Using GPAW 26.7.0 with HSE06@PBE, we calculate the minimum direct gap of 8 crystals of space group C2/c, one at a time, until one reaches 2.74 eV within 0.10 eV. The crystal structures were relaxed beforehand with r2SCAN.

We list the known mean atomic mass for each candidate here.

```
candidate,mean atomic mass (u)
YNbO4,41
Al2SiO5,20
K2P4S7,33
Al2Ge2O7,28
K2Bi4S7,88
K2As4S7,46
NaMgBO3,18
K2Sb4S7,61
```

Since earlier results for crystals of space group C2/c mostly pair a higher mean atomic mass with a smaller minimum direct gap, we choose candidates accordingly. We start with Al2Ge2O7, which gives 5.60 eV. To bring the value down, the search moves to a higher mean atomic mass and takes K2Sb4S7 (61 u), which gives 2.41 eV. The value is too low, and K2As4S7, having a lower mean atomic mass of 46 u, is therefore examined. It gives 2.71 eV. With this result the crystal meets the target of 2.74 eV, and we stop after three runs.